Among 11 crystals of space group Pm, a crystal with a bulk modulus of 166.17 GPa (tolerance 5.00 GPa) is sought. Each candidate is calculated separately with PET-OMat-S in UPET. Table: volume per atom of each candidate, taken from earlier calculations.

```
candidate     volume per atom (Å³)
GaIn5N6                       15.3
VSnN2F2                       12.3
FeCo2NiB4                      7.8
Mg5ZnSe5S                     25.7
NiCu2PtSi4                    13.8
PdRu3Ge4                      15.3
ZnAl2SnN4                     12.2
Cd10Te3Se5S2                  31.0
AlIn3As2P2                    26.3
AlGa3SbAs2P                   24.4
Ti2V2PdSi3                    14.7
```

Selection rule, valid for crystals of space group Pm: a larger volume per atom mostly indicates a lower bulk modulus, according to earlier results. For AlIn3As2P2, the first crystal calculated, the bulk modulus comes out as 57.47 GPa. The value is too low. PdRu3Ge4, with its smaller volume per atom of 15.3 Å³, is calculated next and yields 164.30 GPa. This is the crystal that was looked for. No further candidates are examined.